Which strain along [100] under uniaxial stress brings the volume per atom of NiCu (P4/mmm) to a set value

The task is to find the strain along [100] under uniaxial stress at which the volume per atom of NiCu (P4/mmm) reaches 11.455 Å³, within 0.008 Å³. We answer it with MEAM calculations in LAMMPS. Calculations are available only at 0, +1, +2 and +3 %, so the answer has to be chosen from among these settings.

We begin at 0 % and obtain 11.352 Å³. We know that stretching a crystal usually gives it more volume. With the value so far too low, this tells us to continue with +1 %, and that run yields 11.397 Å³. A straight line through the last two runs reaches the target at about +2.3 %. The nearest available setting is +2 %, which gives 11.439 Å³. Since the last step helped without reaching the target, we continue in the same direction to +3 %. The result is 11.479 Å³. No available setting meets the tolerance. The settings +2 % and +3 % are neighbours and their results bracket 11.455 Å³, but both miss it by too much. The best we can offer is +2 %, which gives 11.439 Å³, while linear interpolation between the two places the target at roughly +2.4 %.